Finding a suitable electron affinity among sheets that contain selenium

In this example we search 9 sheets that contain selenium for one with an electron affinity of 4.546 eV, within 0.050 eV. Each candidate's electron affinity is calculated in turn with rev-vdW-DF2 in CP2K. Note for beginners: the structures were not relaxed with the same method. That step was done beforehand with PBE+D3(BJ).

The table below lists the band gap of each candidate, taken from earlier calculations.

\begin{tabular}{lrr}
\hline
candidate & form & band gap (eV) \\
\hline
ZrHfSe4 & 2 layers & 0.33 \\
WSe2 & 4 layers & 0.99 \\
PtSnSe4 & single layer & 0.85 \\
As2Se3 & 3 layers & 0.69 \\
GaSe & single layer & 1.94 \\
SrSbSe3 & 2 layers & 1.33 \\
ZrHf2Se6 & 2 layers & 0.37 \\
BiSbTe2Se & 2 layers & 0.48 \\
ZrHf2Se4S2 & 2 layers & 0.48 \\
\hline
\end{tabular}

In earlier results for sheets that contain selenium, the band gap and the electron affinity mostly move in opposite directions, with a larger band gap going with a smaller electron affinity. This tells us which candidate to pick.

1. The first candidate is ZrHf2Se6. Its electron affinity comes out as 5.327 eV.
2. We are above the target, so we go to WSe2, whose band gap is larger at 0.99 eV. This gives 3.956 eV.
3. Fitting a straight line to the last two results, we expect the target near a band gap of 0.72 eV. We try As2Se3, the nearest remaining candidate at 0.69 eV, and get 4.558 eV.

This is close enough, so this crystal is our answer after three runs.